Target: mean nearest-neighbour distance of 2.41 Å for Cu2Ag3Cl5 (C2/m), within 0.01 Å. Setting to vary: share of Ag replaced by Li. Calculations with PBE in SIESTA 5.4.2. The available settings are 0, 33.3, 66.7 and 100 %. Nothing in between can be run.

First calculation at 66.7 % gives 2.38 Å.

Under the target. A second setting is needed, 100 %. Result is 2.36 Å.

Last step made it worse. Reversed to 33.3 %. Value: 2.41 Å.

Close enough to 2.41 Å. Search done after three runs.